**Finding the biaxial strain in the (001) plane that gives La2Sb (I4/mmm) the density of states near the Fermi level we want**

At what biaxial strain in the (001) plane does the density of states near the Fermi level of La2Sb (I4/mmm) reach 1.28 states/eV per atom, to within 0.01 states/eV per atom? In this example we answer that question with SCAN calculations in VASP. A separate method, r2SCAN, was used to relax the crystal structures before these calculations were run. We are limited to a fixed set of settings here, namely 0, +1.2, +2.4 and +3.6 %, so no other values can be chosen.

At 0 %, the first run comes out at 1.23 states/eV per atom. Our first run sat at one end of the range of settings, and the value it gave was too low. The only way forward is towards the other end, so we try +1.2 % next and obtain 1.25 states/eV per atom. That step was in the right direction but fell short, so we continue to +2.4 %, which gives 1.28 states/eV per atom. This is within the tolerance, so the search ends here.